The task is to find the share of Pt replaced by Au at which Pt (fcc) has a volume per atom of 17.29 Å³, to within 0.08 Å³. The calculations use EAM in LAMMPS. Only the following settings are available for runs: 0, 25, 50, 75 and 100 %.

We begin at 0 % and obtain 15.71 Å³.
An initial calculation at the limit of the range gave a value below the target. Only settings in one direction are therefore left, and 25 % follows with 16.14 Å³.
If the value changes linearly, the target lies at about 92 %. So we take 100 %, the nearest setting, and find 17.91 Å³.
The linear estimate from the last two runs is about 74 %. The nearest setting we can use is 75 %, and it yields 17.25 Å³.
That is within the tolerance, and the search is complete.